There are 11 point defects in crystals that contain phosphorus to choose from. We look for one with a change in volume per atom of −5.8 %, within 0.2 %, calculating one candidate at a time with SevenNet-l3i5 in SevenNet.

The following table gives the distance to the site's neighbours of the candidates. The values come from earlier calculations.

| candidate | crystal structure | defect | mean distance to neighbours (Å) |
|---|---|---|---|
| Al4As3P | Pmm2 | Cd-doped, cell of 32 atoms | 2.65 |
| Al4Ga3P7 | R3m | Pb-doped, cell of 42 atoms | 2.63 |
| Ga2AsP | Cm | 11.1% Se, −0.75% biaxial strain in the (11-20) plane | 2.54 |
| AlIn2AsP2 | P3m1 | Ge-doped, cell of 24 atoms | 2.61 |
| CaCuP | P6_3/mmc | Hg-doped, cell of 24 atoms | 2.53 |
| Cr3P | I-4 | 8.33% Co | 2.65 |
| AlB3As2P2 | R3m | Se-doped, cell of 32 atoms | 2.17 |
| Ga2In3As3P2 | R3m | 16.7% Si | 2.54 |
| Al2SbP | P-4m2 | Ge-doped, cell of 32 atoms | 2.50 |
| Al7As3P4 | R3m | 25% Sn | 2.67 |
| AlGa4P5 | Imm2 | 10% C | 2.05 |

Earlier work on point defects in crystals that contain phosphorus shows a common tendency. Those with the larger distance to the site's neighbours mostly also have the larger change in volume per atom. The next candidate is chosen with this in mind.

For Ge-doped Al2SbP, the first candidate, the calculation yields −1.3 %. Too high a result points to a crystal with a smaller distance to the site's neighbours. The choice is Se-doped AlB3As2P2, with 2.17 Å. It yields 0.1 %. With Se-doped AlB3As2P2, the search moves away from the target. The distance to the site's neighbours clearly does not account for everything. We proceed nonetheless. Since the value is too high, the next candidate should have a smaller distance to the site's neighbours. For AlGa4P5 with 10% C (2.05 Å), the result is −5.8 %. This value is close enough to the target of −5.8 %. The search among the crystals ends here.